We seek the strain along [111] under uniaxial stress that brings the volume per atom of ZnTe (zinc blende) to 27.384 Å³, within 0.020 Å³, using bond-order calculations in LAMMPS. Runs can be made only at -1.6, -0.8, 0, +0.8 and +1.6 %.

The first run is at +1.6 % and gives 27.570 Å³.

It is known that stretching a crystal usually gives it more volume. With the value too high, the search moves to 0 %, which gives 27.389 Å³.

That meets the target of 27.384 Å³ within the tolerance, so no further run is needed.